For YNbO4 (P2/c), the biaxial strain in the (010) plane is sought at which the mean nearest-neighbour distance equals 1.978 Å, within 0.001 Å. Calculations with PET-OMat-S+D3(BJ), carried out in UPET, provide the answer. Only the settings -1.5, -0.75, 0, +0.75 and +1.5 % are accessible to calculation.

The search begins at +1.5 %, where the value obtained is 1.999 Å. At this stage the result is too high. It is known that stretching a crystal usually moves its atoms apart, and the search therefore moves to +0.75 %, where the value is 1.994 Å.

Drawing a straight line through the two most recent results, one expects the target at roughly -1.65 %. At -1.5 %, the nearest setting to this, the value is 1.978 Å. The deviation from the target is within the tolerance, and the search ends here.